### Determination of the biaxial strain in the (001) plane yielding a specified volume per atom for TaAlF5 (Immm)

Calculations with PBE+D3(BJ) in the unnamed plane-wave code were used to find the biaxial strain in the (001) plane at which TaAlF5 (Immm) attains a volume per atom of 14.6 Å³, within 0.1 Å³. The settings available for the runs are limited to 0, +1.5, +3 and +4.5 %.

The search was begun at 0 %, where 13.5 Å³ was obtained. Because stretching a crystal usually gives it more volume, a value that is too low indicates on which side the next setting should lie. Accordingly, +3 % was tried, with a result of 14.3 Å³.

A linear estimate from the last two runs places the target near +4.1 %. The run was made at +4.5 %, the closest setting available, and gave 14.6 Å³. As this falls within the tolerance, no further settings were examined.